This search concerns B3AsN2 (I-4m2). We want the biaxial strain in the (001) plane at which its minimum direct gap is 1.01 eV, within 0.01 eV. All runs use PBEsol in Quantum ESPRESSO 7.5. Pick the setting from this list: -1.6, -0.8, 0, +0.8 and +1.6 %. Other values cannot be run.

The first run is at 0 %. It gives 0.89 eV.

The result is below the target. To find the direction, we run at +0.8 %. This gives 0.95 eV.

From the last two runs, a straight line points to about +1.60 %. We use +1.6 %, the nearest available setting. The result is 1.01 eV.

The result is within the tolerance. The search is done.

The next table shows every run described above, in order.

```
strain (%)  minimum direct gap (eV)
0                              0.89
0.8                            0.95
1.6                            1.01
```